# Screening crystals with the Heusler structure by minimum optical phonon frequency

Among 16 crystals with the Heusler structure, the search looks for a minimum optical phonon frequency of 220.1 cm⁻¹, within 5.0 cm⁻¹. Each candidate receives its own calculation with PET-OMat-S in UPET.

Earlier calculations provide the bulk modulus of every candidate. The table shows these values.

| candidate | bulk modulus (GPa) |
|---|---|
| Al2NiPt | 171.00 |
| Ti2NbPt | 166.74 |
| KNa2As | 19.68 |
| Cr2GaCo | 158.38 |
| Zr2MnAl | 124.58 |
| Li2InCu | 40.55 |
| AlCo2Ag | 149.98 |
| Ac2ZnPb | 36.49 |
| TaNbMo2 | 217.02 |
| MgAlAg2 | 77.87 |
| AlGaNi2 | 155.90 |
| TiMn2Mo | 218.06 |
| Al2CoRu | 184.66 |
| Ti2VPt | 154.67 |
| TiV2W | 172.66 |
| In2NiAg | 80.22 |

The search relies on a trend from earlier results for crystals with the Heusler structure: where the bulk modulus is higher, the minimum optical phonon frequency is mostly higher as well.

The first result, for In2NiAg, is 78.8 cm⁻¹. The result falls short of the target. The search moves to a higher bulk modulus and takes TaNbMo2 (217.02 GPa), which gives 178.1 cm⁻¹. The value is too low, so TiMn2Mo, with a higher bulk modulus of 218.06 GPa, comes next and gives 217.3 cm⁻¹. The crystal therefore fits the target, which ends the search.